# Films with (0001) faces: locating a crystal with a chosen ionisation energy

We search 10 films with (0001) faces for an ionisation energy of 5.801 eV. The tolerance is 0.090 eV. Candidates are calculated one after the other with PBEsol in the unnamed plane-wave code.

Known values of band gap from earlier calculations:

```
candidate	crystal structure	film	band gap (eV)
Gd2O3(0001)	P-3m1	5.8 Å	2.92
Sn3N4(0001)	P6_3/m	6.9 Å	0.21
InCu3O2(0001)	R-3m	13.0 Å	0.26
GeO2(0001)	P3_121	13.3 Å	3.47
Y2O3(0001)	P-3m1	11.6 Å	4.20
MgTiO3(0001)	R-3	18.5 Å	3.60
Te(0001)	P3_221	6.0 Å	0.51
In2O3(0001)	R-3c	9.7 Å	1.45
GaInO3(0001)	R-3	9.4 Å	1.90
MgNiO3(0001)	R-3	4.5 Å	1.30
```

The choice follows a trend from earlier results for films with (0001) faces: where the band gap is larger, the ionisation energy is mostly higher.

1. We start with MgTiO3(0001). It gives 5.933 eV.
2. This is too high, so a crystal with a smaller band gap is next: Gd2O3(0001), with 2.92 eV. It gives 5.824 eV.

This crystal is the one sought, and the search stops.